## Adjusting the pressure to give Y2GaIn2As (Amm2) a chosen lattice parameter b

The aim is a lattice parameter b of 4.463 Å for Y2GaIn2As (Amm2), within 0.001 Å, by changing the pressure. Each setting was calculated with PBE, using GPAW. Since the calculations can only be done at 0, 0.5, 1 and 1.5 GPa, the question really comes down to which of these settings gets closest.

I started at 0.5 GPa, which gives 4.454 Å.

The current result is too low, and pressure usually shortens the lattice parameters. Putting those two together, the next setting to try was 0 GPa. It gave 4.463 Å. That is within the tolerance, so the search stops here.